For KFeTe2 (C2/c), we search for the biaxial strain in the (010) plane that brings the mean nearest-neighbour distance to 2.8089 Å, allowing a deviation of 0.0030 Å. All runs use PBE in the unnamed code. Only the following settings are available for runs: -1.5, 0, +1.5 and +3 %.

At +3 %, the starting point, the result is 2.8517 Å.

Here stretching a crystal usually moves its atoms apart. With the value so far too high, that places the next run at +1.5 %, and the result there is 2.8310 Å.

If the value changes linearly, the target lies at about -0.1 %. So we take 0 %, the nearest setting, and find 2.8101 Å.

Since this is within the tolerance, the search is finished after three runs.